Target: a volume per atom of 13.672 Å³ for WSi2 (I4/mmm), with a tolerance of 0.020 Å³. The setting to vary is the strain along [001] under uniaxial stress, and the calculations use r2SCAN in the unnamed plane-wave code. Only the settings -1.5, 0, +1.5 and +3 % are available, so the search is limited to these values.

The search opens with a run at 0 %, which gives 13.413 Å³. Because stretching a crystal usually gives it more volume and the current value is too low, the next setting to try is +3 %. This yields 13.681 Å³. This meets the target of 13.672 Å³ within the tolerance. The search is complete.